## Screening crystals that contain zirconium by minimum direct gap

There are 12 crystals that contain zirconium to choose from. We want one whose minimum direct gap is 3.70 eV, to within 0.10 eV. The minimum direct gap is calculated for each candidate in turn, with GPAW at the revPBE level. Structure relaxation was done separately, with r2SCAN. For all candidates, the mean atomic mass is known in advance:

```
candidate   structure  mean atomic mass (u)
ZrSiC2           P3m1                  35.8
ZrSi7C8          P3m1                  24.0
ZrTiO4           P2_1                  33.8
CaZr2PbO6      P4/mmm                  52.6
KLuZr2O6         Pmm2                  49.3
Ba3Zr2HfO9       Cmmm                  61.1
ZrHfO4           P2_1                  55.6
KLaZr2O6         Pmm2                  45.6
SrCaZr2O6      P4/mmm                  40.6
KScZr2O6         Pmm2                  36.2
ZrTi3O8          Pmmm                  30.2
ZrHf3O8         P-4m2                  62.9
```

Earlier results for crystals that contain zirconium show a trend. Those with a higher mean atomic mass mostly have a larger minimum direct gap. We use this to guide the choice.

The search begins with KScZr2O6, which gives 3.51 eV.

Too low. We move to a higher mean atomic mass and try SrCaZr2O6 (40.6 u). The result is 3.69 eV.

This is the crystal the search was after. It took two runs to find it.